For GaP (zinc blende), the biaxial strain in the (110) plane was sought at which the mean nearest-neighbour distance equalled 2.365 Å to within 0.001 Å. The runs used r2SCAN in VASP 6.6.1. Only the settings -0.5, 0, +0.5 and +1 % were available for the runs.

A first calculation was made at +0.5 %. The result was 2.362 Å.

Because stretching a crystal usually moves its atoms apart, a result that was too low indicated which side to search next. The workflow ran +1 % and obtained 2.366 Å.

The result lay close enough to the target of 2.365 Å, so the search stopped here.